**Search among crystals of space group Cm for a target Debye temperature**

Among 9 crystals of space group Cm, one with a Debye temperature of 176.2 K, within 9.0 K, was sought. Each candidate was calculated in turn with SevenNet-l3i5+D3(BJ) in SevenNet.

Earlier calculations had already given the mean nearest-neighbour distance for every candidate, as shown in the following table.

| candidate | mean nearest-neighbour distance (Å) |
|---|---|
| Mg5Zn3TeSeS6 | 2.407 |
| AlIn4As4P | 2.546 |
| HfIn2SiO7 | 1.839 |
| GaIn5Sb5As | 2.732 |
| Y3AlGa2N6 | 2.015 |
| Al4SbAs3 | 2.492 |
| Sc2TaNbO8 | 1.944 |
| Mg2Zn6TeSeS6 | 2.383 |
| AlIn3Sb4 | 2.744 |

Candidates were chosen using a trend seen in earlier results for crystals of space group Cm, where a larger mean nearest-neighbour distance mostly came with a lower Debye temperature.

First, Al4SbAs3 was calculated, giving 301.1 K. To bring the value down, a larger mean nearest-neighbour distance was needed. AlIn3Sb4, with a mean nearest-neighbour distance of 2.744 Å, came next and gave 161.4 K. From the last two results, a straight line pointed to a mean nearest-neighbour distance of about 2.717 Å. The remaining crystal closest to this was GaIn5Sb5As, with 2.732 Å. Its result was 161.8 K. Being too low, this pointed to a crystal with a smaller mean nearest-neighbour distance. The choice was AlIn4As4P, with 2.546 Å, and it gave 248.8 K. The search closed without a result. From the values obtained and the rule that guided the choice of candidates, the mean nearest-neighbour distance sought lay between 2.546 Å and 2.732 Å. Of the candidates still untried, none fell between these limits. Among the crystals computed, GaIn5Sb5As was closest, at 161.8 K.